We want the thickness of a film with (111) faces at which the density of states near the Fermi level of Ni (fcc) reaches 1.701 states/eV per atom, within 0.001 states/eV per atom. revPBE calculations in FLEUR MaX-R8.1 answer this. We take the structures as relaxed with LDA. Our data set gives results at 4, 5.9, 7.9 and 9.9 Å only.

At 4 Å the calculation gives 1.703 states/eV per atom. The first run used a setting at one end of the range and gave a value that is too high. Only settings on one side remain. The next run therefore uses 7.9 Å, which gives 1.633 states/eV per atom.

Between 4 Å and 7.9 Å the value crosses the target. At 5.9 Å, inside this range, we find 1.701 states/eV per atom. We are within the tolerance now, and the search stops after three runs.

Here are all the runs in order.

| thickness (Å) | DOS within 0.2 eV of the Fermi level (states/eV per atom) |
|---|---|
| 4 | 1.703 |
| 7.9 | 1.633 |
| 5.9 | 1.701 |